Our candidates are 17 films with (100) faces. The goal is an ionisation energy of 5.164 eV, within 0.080 eV. Each calculation uses HSE06@PBE in GPAW and covers one crystal. The structures used here come from an earlier relaxation with PBEsol. First, the band gap of every candidate. Earlier calculations give these values:

| candidate | crystal structure | film | band gap (eV) |
|---|---|---|---|
| LiGaS2(100) | Pmn2_1 | 13.3 Å | 3.34 |
| Ga3SbAs2(100) | C2 | 12.4 Å | 1.26 |
| Al3In2AsP4(100) | Imm2 | 8.0 Å | 2.05 |
| AlGa2InO6(100) | – | 12 Å, In at the surface | 3.99 |
| Hf3Sn2O10(100) | – | 9 Å, Sn at the surface | 1.93 |
| LiBiTeSe(100) | Pmn2_1 | 4.4 Å | 1.81 |
| RbLiS(100) | P4/nmm | 13.1 Å | 3.21 |
| Mg3Se2S(100) | I-4m2 | 4.1 Å | 4.08 |
| Zn2HgTe2Se(100) | Imm2 | 4.3 Å | 2.39 |
| GaAlN2(100) | Pmn2_1 | 7.9 Å | 3.52 |
| PbBrF(100) | P4/nmm | 8.3 Å | 4.30 |
| ZnSiN2(100) | Pna2_1 | 7.9 Å | 3.46 |
| CdHgS2(100) | Pmn2_1 | 8.3 Å | 2.24 |
| Al2InP3(100) | I-4m2 | 4.0 Å | 2.61 |
| Ga3As2P(100) | Imm2 | 3.9 Å | 2.32 |
| Cd2HgSe2S(100) | Imm2 | 8.5 Å | 1.89 |
| AlH3(100) | Pnnm | 8.1 Å | 3.70 |

Earlier results for films with (100) faces link the two properties: a larger band gap mostly comes with a higher ionisation energy. This holds for films with (100) faces, and we use it to guide the choice.

Our first calculation is for Mg3Se2S(100). It gives 6.789 eV.

The result is too high. We move to a smaller band gap and take CdHgS2(100) (2.24 eV). It gives 6.521 eV.

This is too high, so we go to a crystal with a smaller band gap. That is Ga3SbAs2(100), with 1.26 eV. Its result is 5.057 eV.

This is too low, so we go to a crystal with a larger band gap. That is LiBiTeSe(100), with 1.81 eV. Its result is 5.189 eV.

This is the crystal we were looking for.